Which of the films with (010) faces reaches the wanted ionisation energy

This section follows a search through 12 films with (010) faces for an ionisation energy of 4.64 eV, with a tolerance of 0.07 eV, where each candidate was calculated in turn with PBEsol in Quantum ESPRESSO.

The following table gathers the band gap of the candidates, taken from earlier calculations.

```
candidate       crystal structure    film  band gap (eV)
NbNO(010)                  P2_1/c  10.0 Å           0.82
Ti2N2O(010)                    Cc  10.2 Å           1.65
AlGa2N3(010)                 Immm   8.3 Å           0.92
YVPb2O6(010)                 Amm2  12.4 Å           2.04
AlIn2P3(010)                 Imm2  18.2 Å           1.17
SiGeO4(010)                P2_1/c   8.6 Å           3.02
GaIn2As3(010)                Imm2  12.6 Å           0.49
Li2ZnGeO4(010)               C2/m   4.4 Å           1.69
TeO2(010)              P2_12_12_1   7.4 Å           3.07
Zn2SiO4(010)                 Pbam   4.7 Å           1.75
Ca2ZrSnS6(010)             P2_1/c  14.0 Å           0.90
ZnCd2SeS2(010)               Imm2  18.2 Å           1.25
```

The choice of candidates was guided by a trend seen earlier for films with (010) faces: where the band gap is larger, the ionisation energy is mostly higher as well.

The search begins with YVPb2O6(010), which gives an ionisation energy of 6.19 eV. Being too high, the result leads to AlGa2N3(010), a candidate with a smaller band gap of 0.92 eV. Its calculation gives 4.59 eV. The value is close enough to 4.64 eV to identify this crystal as the one sought, after two runs.